We search for the strain along [1-100] under uniaxial stress at which the mean nearest-neighbour distance of W3Te4Se2 (P3m1) equals 2.6584 Å within 0.0006 Å, using r2SCAN+rVV10 in VASP. Runs can only be done at -1.6, -0.8, 0, +0.8 and +1.6 %. Nothing in between is available.

A first run at +0.8 % gives a value of 2.6642 Å.

We know that stretching a crystal usually moves its atoms apart. With the value so far too high, the next setting to try is -0.8 %. It gives 2.6581 Å. That is close enough to the target of 2.6584 Å, so the search stops here after two runs.